### Finding the pressure that gives Ta3AgW4 (Pm) a chosen mean nearest-neighbour distance

For Ta3AgW4 (Pm), the task is to find the pressure at which the mean nearest-neighbour distance equals 2.7312 Å to within 0.0020 Å. The runs below are PBE calculations done in VASP 6.6.1. Keep in mind that the settings are fixed in advance. Only 0, 5, 10 and 15 GPa can be used.

As a starting point, we take 0 GPa. The result is 2.7463 Å.
We know that pressure usually brings the atoms closer together. With the current value too high, this points to 5 GPa as the next setting, which gives 2.7312 Å.
That is close enough to 2.7312 Å, and no further runs are needed.